# Transverse speed of sound of ZrHfCo4Si4 (Cmmm) as a function of share of Si replaced by Ge

Runs with MACE-MPA-0 in MACE are used to find the share of Si replaced by Ge at which ZrHfCo4Si4 (Cmmm) reaches a transverse speed of sound of 2.837 km/s. A deviation of up to 0.040 km/s is accepted. The settings available for runs are 25, 50, 75 and 100 %, and no others.

A run at 25 % comes first. It gives 3.381 km/s.

The first run sat at the edge of the available settings. Its value came out too high. All remaining candidates lie on one side, and 75 % is next. It yields 2.909 km/s.

The direction was right, the step too short. So we continue to 100 %. The result is 2.733 km/s.

The search ends without a match. Settings 75 % and 100 % are neighbours, and 2.837 km/s falls between their results. Neither lies within the tolerance. Closest is 75 %, which gives 2.909 km/s. Interpolating between the two results gives about 85 %.